The task was to find, among 10 crystals of three elements, one whose bulk modulus was 53 GPa within 6 GPa. Candidates were calculated one at a time with PBEsol in Quantum ESPRESSO.

Each candidate's mean nearest-neighbour distance, taken from earlier calculations, is given in the table.

| candidate | structure | mean nearest-neighbour distance (Å) |
|---|---|---|
| Sc2Si2O7 | C2/m | 1.7135 |
| AlGaAu | half-Heusler | 2.6075 |
| K3BrCl2 | I4/mmm | 3.1256 |
| Ba2SbF | P4/mmm | 2.9253 |
| Ti3InGe | Pm-3m | 2.5229 |
| Mg2TeSe | P-4m2 | 2.6412 |
| Al2CoCu | Heusler | 2.4981 |
| Zr3MoN4 | P-6m2 | 2.2162 |
| In2IBr | Amm2 | 3.0860 |
| LiInSi | half-Heusler | 2.6818 |

We relied on a trend seen earlier for crystals of three elements, where those with a larger mean nearest-neighbour distance mostly had a lower bulk modulus. The first candidate was Al2CoCu, with a bulk modulus of 163 GPa. The result was above the target, so In2IBr came next, at a larger mean nearest-neighbour distance of 3.0860 Å. It gave 21 GPa. A straight line through the last two results put the target at a mean nearest-neighbour distance of about 2.9535 Å. Of those left, Ba2SbF came nearest, at 2.9253 Å, and gave 36 GPa. The linear estimate pointed to a mean nearest-neighbour distance of about 2.7432 Å. Among the remaining candidates, LiInSi was nearest with 2.6818 Å, and it gave 55 GPa. This was the crystal being looked for, and the search ended there.